Elastic constant C13 as a selection criterion for crystals that contain barium

The task is to find, among 11 crystals that contain barium, one with an elastic constant C13 of 71.98 GPa ± 2.00 GPa. The candidates are calculated one after another with SevenNet-l3i5+D3(BJ) in SevenNet. Values of formation energy, known from earlier calculations, are as follows for each candidate.

| candidate | structure | formation energy (eV/atom) |
|---|---|---|
| Ba5Ta2Nb2O15 | P-3m1 | -3.01 |
| BaSrSO | R3m | -2.41 |
| Ba3Ta2O8 | R-3m | -3.01 |
| BaZrO3 | I4/mcm | -3.32 |
| Ba2SrNb2O8 | R-3m | -2.86 |
| Ba2TaAlO6 | P4/mmm | -3.04 |
| Ba2ZrSnO6 | P4/mmm | -2.83 |
| BaHgAsF | P4/nmm | -1.78 |
| Ba2Hf7Se16 | R-3 | -1.37 |
| BaMgTeSe | R3m | -1.45 |
| BaGaBH2O3 | P6_3/m | -1.74 |

For crystals that contain barium, earlier results suggest that a higher formation energy usually comes with a lower elastic constant C13, so the choice follows that trend.

First, BaSrSO is calculated, with an elastic constant C13 of 38.57 GPa.

The result is below the target. The next candidate should have a lower formation energy, and BaZrO3 (formation energy -3.32 eV/atom) gives 88.50 GPa.

This is too high, so a crystal with a higher formation energy is taken next: Ba2SrNb2O8, with -2.86 eV/atom. It gives 65.33 GPa.

A candidate with a lower formation energy should bring the value up. The next one is Ba5Ta2Nb2O15, whose formation energy is -3.01 eV/atom, and it gives 71.42 GPa.

The search ends with Ba5Ta2Nb2O15, which gives 71.42 GPa, close enough to 71.98 GPa. This took four runs.